Screening crystals that contain yttrium by band gap

This search asks which of 11 crystals that contain yttrium has a band gap of 2.68 eV to within 0.20 eV. Candidates are calculated one by one with PW91, using FLEUR. Structure relaxation had been done separately, with PBE.

We already know the mean atomic mass of all candidates. It is listed here.

\begin{tabular}{lrr}
\hline
candidate & structure & mean atomic mass (u) \\
\hline
YAgSO & I-4m2 & 61.2 \\
Y2ScAlO6 & R-3 & 34.6 \\
Ba2YNbO6 & Fm-3m & 55.2 \\
LaY5O9 & Cm & 48.5 \\
YIn2N3 & Immm & 60.1 \\
YCoCuP2 & I-4m2 & 54.7 \\
YScAlN3 & P3m1 & 33.8 \\
Y2O3 & P-3m1 & 45.2 \\
YGe & Cmcm & 80.8 \\
Y2O3 & C2/m & 45.2 \\
Y2Sc4AlInN8 & P-1 & 38.2 \\
\hline
\end{tabular}

Earlier results for crystals that contain yttrium show that those with a higher mean atomic mass mostly have a smaller band gap. This guides the choice of candidates.

The search begins with YCoCuP2. Its calculated band gap is 0.00 eV. We need a higher value, so we choose Y2ScAlO6 with its lower mean atomic mass of 34.6 u. It gives 4.40 eV. Since the value is too high, we move to LaY5O9, which has a higher mean atomic mass (48.5 u). The result is 3.88 eV. To sum up the search: to reach 2.68 eV, the wanted crystal would need a mean atomic mass somewhere between 48.5 u and 54.7 u. This follows from the rule we used and from the results we already have. Among the candidates not yet tried, none has a mean atomic mass in that range, so we end the search here. The best we reached was 3.88 eV, for LaY5O9.